Which of the 8 sheets that contain chlorine reaches a band gap of 2.587 eV, within 0.100 eV? The candidates are calculated in turn with r2SCAN+D3(BJ)-ATM, using the unnamed code. Values of the mean nearest-neighbour distance from earlier calculations are available for all candidates and are listed below.

```
candidate            form  mean nearest-neighbour distance (Å)
Zr4BrN4Cl3   single layer                                 2.31
Ti4BrN4Cl3   single layer                                 2.16
GaTeCl           3 layers                                 2.33
NaNbCl6      single layer                                 2.41
MgCdCl4          5 layers                                 2.54
Zr8IBrN8Cl6  single layer                                 2.32
Zr4IN4Cl3    single layer                                 2.33
LuYCl6           2 layers                                 2.59
```

In earlier results for sheets that contain chlorine, the mean nearest-neighbour distance and the band gap mostly rise together: a larger mean nearest-neighbour distance goes with a larger band gap. This is used to select the next candidate. For MgCdCl4, taken first, the result is 4.711 eV. The result exceeds the target. The next candidate therefore has a smaller mean nearest-neighbour distance: GaTeCl (2.33 Å), which gives 2.605 eV. Since this is within the tolerance, this crystal is the one that was looked for.